The goal is the biaxial strain in the (001) plane that brings the volume per atom of LaYTa2O8 (C2) to 13.21 Å³, within 0.02 Å³. We calculate with r2SCAN in VASP 6.6.1. The data set contains runs at -1, 0, +1 and +2 % only.

Starting at -1 %, the calculation gives 12.91 Å³. Because the value is too low and stretching a crystal usually gives it more volume, the search chooses +1 % next. That run returns 13.20 Å³. With this result inside the tolerance, the search is complete.